**A crystal with a chosen density from among crystals of three elements**

Among 9 crystals of three elements, we look for a density of 5.2 g/cm³, allowing 0.2 g/cm³. Candidates are calculated one after another with PBE in the unnamed code. The candidates and their known mean atomic mass are as follows.

| candidate | mean atomic mass (u) |
|---|---|
| GeSn3Se (Pm-3m) | 101.55 |
| Si2Sb2Se (P6/mmm) | 75.73 |
| ScAsS (P4/mmm) | 50.65 |
| CaBe2O3 (R-3m) | 17.68 |
| KOs4C4 (P-3m1) | 94.23 |
| Zr2BeMo3 (P-6m2) | 79.89 |
| GaBTe3 (P4mm) | 92.67 |
| PdPt2S6 (P-3m1) | 76.55 |
| Cd3Hg2O5 (C2/m) | 81.84 |

For crystals of three elements, earlier results suggest that the density is mostly higher where the mean atomic mass is higher, and the search follows this trend.

1. The first result, for CaBe2O3, is 1.9 g/cm³.
2. The value is too low, and ScAsS, having a higher mean atomic mass of 50.65 u, is therefore examined. It gives 3.5 g/cm³.
3. A linear estimate from the last two points suggests a mean atomic mass near 85.68 u. Of those left, Cd3Hg2O5, at 81.84 u, comes closest and yields 8.3 g/cm³.
4. The result is above the target. Next is Si2Sb2Se, with a lower mean atomic mass of 75.73 u, giving 5.2 g/cm³.

The search ends here, since this crystal is the one that matches 5.2 g/cm³.